Target mean nearest-neighbour distance for Hf3SiO8 (Immm): search over strain along [010] under uniaxial stress

Calculations with PBE in CP2K 2026.2 are used to determine the strain along [010] under uniaxial stress at which the mean nearest-neighbour distance of Hf3SiO8 (Immm) equals 1.9187 Å, within 0.0006 Å. Runs can be performed at -1.6, -0.8, 0, +0.8 and +1.6 %, and at no other setting.

The first run, at 0 %, gives 1.9232 Å.

It is known that stretching a crystal usually moves its atoms apart. As the value was too high, the search moved to -1.6 %, and the result was 1.9176 Å.

The target lies between the results at -1.6 % and 0 %, so the next run is at -0.8 %, between the two. It gives 1.9204 Å.

The target of 1.9187 Å falls between the results for -1.6 % and -0.8 %, which are neighbouring settings. Both results miss it by more than the tolerance. The nearest is -1.6 %, which gives 1.9176 Å. On a straight line between the two, the target corresponds to roughly -1.29 %.